Using GPAW 26.7.0 with PBE, the workflow calculates the effective electron mass of 15 crystals that contain aluminium one by one until it finds a value of 0.554 mₑ, within 0.040 mₑ. A prior relaxation with PBEsol provided the crystal structures on which these calculations are based.

The table below lists the band gap of each candidate, as known from earlier calculations.

| candidate | band gap (eV) |
|---|---|
| AlGaHgTe4 (I-4) | 1.2 |
| Al3Ga2InAs4P2 (P1) | 1.0 |
| ScAl2N3 (I-4m2) | 2.4 |
| Al7BN8 (P3m1) | 4.1 |
| Al5Sb2As2P (Cm) | 1.0 |
| LaYAl2O6 (P4/mmm) | 3.2 |
| ZrZnAl2N4 (Pm) | 2.5 |
| AlGa2In2As5 (P1) | 0.5 |
| AlCoO3 (R-3) | 1.3 |
| AlGa2As3 (Cm) | 0.8 |
| Al2O3 (C2/m) | 4.7 |
| AlGa2SbAs2 (C2) | 0.6 |
| Sc2AlBiO6 (Cm) | 1.8 |
| Y2AlGaN4 (Cm) | 1.4 |
| BaHfAl2O6 (R32) | 3.3 |

Earlier results for crystals that contain aluminium indicate that a larger band gap mostly goes with a larger effective electron mass, and the workflow uses this to choose among the candidates. Beginning with ZrZnAl2N4, the workflow obtains an effective electron mass of 0.351 mₑ. This is too low, so the next candidate should have a larger band gap. The choice is LaYAl2O6, whose band gap is 3.2 eV, and it gives 0.510 mₑ. A straight line through the last two results puts the target at a band gap of about 3.4 eV. Of the remaining candidates, BaHfAl2O6 comes closest with 3.3 eV, and it gives 0.547 mₑ. Since the result lies within the tolerance around the target of 0.554 mₑ, this crystal is the one sought, and the search is complete.